Which of 13 crystals that contain molybdenum has a density of states near the Fermi level of 0.881 states/eV per atom, within 0.020 states/eV per atom? The density of states near the Fermi level is calculated for one candidate at a time with PBEsol in VASP 6.6.1. The table below lists the mean nearest-neighbour distance of each candidate, taken from earlier calculations.

```
candidate	structure	mean nearest-neighbour distance (Å)
TiMoGe	R3m	2.623
WMoN2	P4/mmm	2.146
Ag2Mo	Immm	2.665
LiMoSO	R3m	2.134
HfTi2MoC4	C2/m	2.162
NbMoSi2	R-3m	2.497
VMoN2	Pmma	2.089
TaMo3CN3	P3m1	1.952
NbV2MoS6	R3	2.344
CrMoC2	P4/mmm	2.098
Ti2Mo2C3	R3m	2.111
Ti2Ru3Mo	P4/mmm	2.616
HfMo3N4	C2/m	2.168
```

For crystals that contain molybdenum, earlier results point to a trend: a larger mean nearest-neighbour distance mostly comes with a higher density of states near the Fermi level. The choice of candidates follows it. The search begins with TaMo3CN3, which gives 0.586 states/eV per atom. For NbV2MoS6, chosen for its larger mean nearest-neighbour distance of 2.344 Å after a result that was too low, the calculation gives 0.689 states/eV per atom. This is too low, so a crystal with a larger mean nearest-neighbour distance comes next: Ti2Ru3Mo, whose mean nearest-neighbour distance is 2.616 Å. It gives 0.635 states/eV per atom. The result for Ti2Ru3Mo moved away from the target, against the rule of thumb, so the mean nearest-neighbour distance is not all that counts. The search continues. With the value below the target, Ag2Mo is tried next for its larger mean nearest-neighbour distance of 2.665 Å. The result is 1.005 states/eV per atom. Linear estimate from the last two results: a mean nearest-neighbour distance of about 2.649 Å. Nearest among those left is TiMoGe with 2.623 Å. Its result is 0.896 states/eV per atom. The target of 0.881 states/eV per atom is met within the tolerance by this crystal, and no further candidates are needed.